**Selection of a crystal by volume per atom from crystals that contain niobium**

Which of 12 crystals that contain niobium comes to a volume per atom of 14.409 Å³, within 0.500 Å³, was determined through successive MACE-MPA-0+D3(BJ) calculations in MACE, one candidate per run. The candidates are listed below together with their known mean atomic masses.

| candidate | structure | mean atomic mass (u) |
|---|---|---|
| NaNbO3 | P4/mbm | 33 |
| RbNbWO6 | Imma | 51 |
| BaLiTiNbO6 | F-43m | 38 |
| ScNbPb2O6 | P4/mmm | 65 |
| NbPO5 | P4/nmm | 29 |
| TaNbCl8 | C2 | 56 |
| NbVO5 | Pnma | 32 |
| TaNbSb2O10 | Pm | 48 |
| Li3NbTe3Se | R3m | 72 |
| Sr3CaNb2O9 | P-3m1 | 42 |
| NbCl4 | C2/m | 47 |
| NbInO4 | Pban | 45 |

The choice was guided by earlier results for crystals that contain niobium, in which a higher mean atomic mass usually accompanied a larger volume per atom.

The search begins with RbNbWO6, which gives 15.835 Å³. The value being too high, the search turns to TaNbSb2O10, which has a lower mean atomic mass (48 u). Its calculated value is 14.124 Å³. This crystal is therefore the one that was sought, and the search ended there.